**Adjustment of the mean nearest-neighbour distance of NbN (NiAs type) by shear strain between [0001] and [1-100]**

The aim is to determine the shear strain between [0001] and [1-100] for which NbN (NiAs type) attains a mean nearest-neighbour distance of 2.1893 Å, within a tolerance of 0.0020 Å. The calculations are carried out in the unnamed code with r2SCAN. Calculations are available only at the following settings: 0, +1.12, +2.25 and +3.38 %.

A first calculation at 0 % returns 2.2105 Å.

At the extreme setting used first, the value was too high. This leaves only the settings on one side to be tried. The run at +2.25 % gives 2.1896 Å. This value meets the target of 2.1893 Å within the tolerance, which concludes the search.